I want the share of V replaced by Mo at which VCoSi (half-Heusler) has a lattice parameter a of 5.416 Å, to within 0.006 Å. The runs are PBE calculations in Quantum ESPRESSO 7.5. I can only run the calculations at 0, 25, 50, 75 and 100 %.

I start at 25 %, which gives 5.451 Å.

Too high, and the direction is unknown after one run. Second run at 0 %: 5.418 Å. The result matches the target of 5.416 Å closely enough, so I end the search.